The aim is to find the pressure that brings the lattice parameter a of MgZnNi (Imma) to 4.993 Å, to within 0.009 Å. Calculations use PET-OMat-S in UPET 0.3.1. We can run at 0, 3, 6, 9 and 12 GPa only.

A first run at 6 GPa returns 4.886 Å.

It is known that pressure usually shortens the lattice parameters. As the current value is too low, the search moves to 0 GPa and obtains 4.987 Å. This lies within the tolerance of the target, so the search ends after two runs.